Which of 9 crystals of four elements has an effective hole mass of 0.679 mₑ, within 0.030 mₑ? We compute the effective hole mass one candidate at a time with PBEsol in VASP. Below are the minimum direct gaps of the candidates, as found in earlier calculations.

```
candidate            minimum direct gap (eV)
Mg2Hg2Te3S (Pmm2)                      0.365
SrLi2SnS4 (I-42m)                      2.416
LaLuMgS4 (I4mm)                        1.980
BaSr2Zr3O9 (P4/mmm)                    3.487
ScGa2InN4 (R-3m)                       1.833
Ti2Pt2SiGe (P-4m2)                     0.895
ZnCd3Te2Se2 (Pm)                       0.355
Al2BAsP2 (I-4m2)                       0.679
Ca8Bi3AsO2 (Amm2)                      1.144
```

Earlier results show that, for crystals of four elements, the effective hole mass is mostly larger when the minimum direct gap is larger. This guides which candidate comes next.

The first candidate is Mg2Hg2Te3S, with an effective hole mass of 0.150 mₑ. Since the value is too low, we pick ScGa2InN4 with its larger minimum direct gap (1.833 eV) and obtain 0.703 mₑ. That is within tolerance. This crystal is the one looked for, and the search ends.